Finding the shear strain between [001] and [110] that gives AlAs (zinc blende) a target band gap

At which shear strain between [001] and [110] does the band gap of AlAs (zinc blende) reach 1.147 eV, within 0.010 eV? This is answered here by calculations with LDA in SIESTA. For reference, the available settings are 0, +1.5, +3 and +4.5 %, and no others.

A first run is made at +1.5 %. The result is 1.332 eV.

This is too high. One run does not show which way to go, so a second run is made at +4.5 %. It gives 1.147 eV.

This falls within the tolerance, so the search is complete.